The question is at which biaxial strain in the (0001) plane the minimum direct gap of Ag3AsS3 (R3c) reaches 1.555 eV, within 0.020 eV. We answer it with r2SCAN calculations in VASP 6.6.1. The available runs are at -3.6, -2.4, -1.2 and 0 % only.

At 0 % the result is 1.846 eV.

The first run used an end of the available range and gave a value above the target. Only settings on one side remain, so -1.2 % is run next. It gives 1.744 eV.

Drawing a line through the last two points puts the target near -3.4 %. We take -3.6 %, the closest option, and get 1.510 eV.

Since -3.6 % and -1.2 % bracket the target, the next run is at -2.4 %, between them: 1.621 eV.

Between -3.6 % and -2.4 %, which are neighbours, the result passes through 1.555 eV. Still, neither run is within the tolerance. We report -3.6 % as the closest, at 1.510 eV. A straight line between the two points gives about -3.1 % for the target.